Screening crystals that contain tantalum for a given density of states near the Fermi level

The aim is to find, among 11 crystals that contain tantalum, one with a density of states near the Fermi level of 0.9 states/eV per atom, within 0.1 states/eV per atom. Candidates are calculated one after the other with r2SCAN in the unnamed code. The mean atomic mass of every candidate is already known and is listed below.

| candidate | mean atomic mass (u) |
|---|---|
| Ta2VN3 (Amm2) | 75.81 |
| Ta4NbMo (C2/m) | 152.11 |
| TiTaAlC (P-6m2) | 66.95 |
| Ta2NbCN2 (Pm) | 82.47 |
| Zr2TaNbN4 (P-6m2) | 64.04 |
| Ta6Mo (C2/m) | 168.81 |
| ScTaMnCo (P4mm) | 84.94 |
| Ta2Nb3As5 (C2/m) | 101.52 |
| TaNb6 (I4/mmm) | 105.48 |
| Ta2Ni (I4/mcm) | 140.20 |
| TaAu7 (Im-3m) | 194.97 |

The choice of the next candidate follows a trend from earlier results for crystals that contain tantalum: where the mean atomic mass is higher, the density of states near the Fermi level is mostly higher as well.

The first candidate is TiTaAlC. Its density of states near the Fermi level comes out as 0.3 states/eV per atom. This is too low, so the next candidate has a higher mean atomic mass: Ta2Ni, with 140.20 u. It gives 0.9 states/eV per atom. This matches 0.9 states/eV per atom within the tolerance. The search ends here.